### Finding the biaxial strain in the (010) plane that gives MgCd3Se2S2 (Amm2) a target strain normal to the plane

This search asks at which biaxial strain in the (010) plane the strain normal to the plane of MgCd3Se2S2 (Amm2) reaches 2.04 %, within 0.30 %. SevenNet-0 calculations in SevenNet 0.13.0 answer it. For this question, the data set offers runs at -2.4, -1.2, +1.2 and +2.4 % and nowhere else.

The first run, at +1.2 %, gives -1.24 %. The value so far is too low. Since a crystal that is stretched in a plane usually gets thinner across it, the search moves to -1.2 %, which gives 1.23 %. A linear estimate from the last two runs puts the target near -2.0 %. We run at -2.4 %, the closest setting available, and obtain 2.50 %. Between -2.4 % and -1.2 % the result passes the target of 2.04 %, but both values stay outside the tolerance and no further setting is available. The best result is 2.50 %, at -2.4 %. A straight line through the two results reaches the target at about -2.0 %.